This search looks among 9 crystals that contain potassium for a minimum direct gap of 2.59 eV within 0.10 eV. Each candidate is calculated in turn with r2SCAN in VASP. Before these calculations, all structures were relaxed with PBE.

The mean atomic mass is already known for each candidate and is listed below.

| candidate | mean atomic mass (u) |
|---|---|
| K2TaNbO6 (P4/mmm) | 45 |
| K5LiSe3 (P-62m) | 49 |
| K2ZrWCl6 (P-3m1) | 57 |
| KPb2IO6 (Fm-3m) | 68 |
| KNbO3 (cubic perovskite) | 36 |
| KLaHf2Se6 (P4/mmm) | 101 |
| K2Sr2Si2O7 (P-3) | 32 |
| KLaZr2O6 (Imm2) | 46 |
| K2Si2Sn2O7 (P-3m1) | 37 |

For crystals that contain potassium, earlier results indicate that minimum direct gap mostly falls where mean atomic mass is higher. The search uses this to pick candidates.

1. For the first candidate, KLaHf2Se6, the minimum direct gap comes out at 0.94 eV.
2. Too low. Next is KPb2IO6, whose mean atomic mass of 68 u is lower, with a result of 2.61 eV.

The search is complete after two runs, since this crystal meets the target.